For TiAl2Co2 (I4mm), we search for the strain along [100] under uniaxial stress that brings the uniaxial stress to -4.1 GPa, allowing a deviation of 0.4 GPa. All runs use PBEsol in VASP. Only the following settings are available for runs: -2, -1, +1 and +2 %.

We begin at +1 % and obtain 1.8 GPa. Here more stretching needs more tensile stress. With the value so far too high, that places the next run at -2 %, and the result there is -4.2 GPa. That is within the tolerance, and the search is complete.